The task is to find, among 13 crystals of space group C2/m, a crystal with a volume per atom of 19.21 Å³, to within 0.90 Å³, calculating one candidate at a time with WC in SIESTA 5.4.2.

Each candidate's mean atomic mass is already available, as listed here:

| candidate | mean atomic mass (u) |
|---|---|
| Ni3Sb4 | 94.7 |
| Ta5Ag3 | 153.5 |
| Pd3Sb4 | 115.2 |
| LuAlO3 | 50.0 |
| SiSn3O8 | 42.7 |
| Ag3W5 | 155.4 |
| NbSb2 | 112.1 |
| Cs4NiPdBi4 | 153.3 |
| Cr6C5 | 33.8 |
| Se | 79.0 |
| SiGe3O8 | 31.2 |
| Al3Sn | 49.9 |
| GaInTe3 | 113.5 |

For crystals of space group C2/m, earlier results show that the mean atomic mass and the volume per atom mostly rise together, with a higher mean atomic mass going along with a larger volume per atom, and that guides the search. We start with Cr6C5, and its volume per atom comes out as 9.04 Å³. The value is too low. The next choice is therefore Ni3Sb4, which has a higher mean atomic mass of 94.7 u, and its result is 18.58 Å³. With that result, close to 19.21 Å³, this crystal is the one the search was looking for.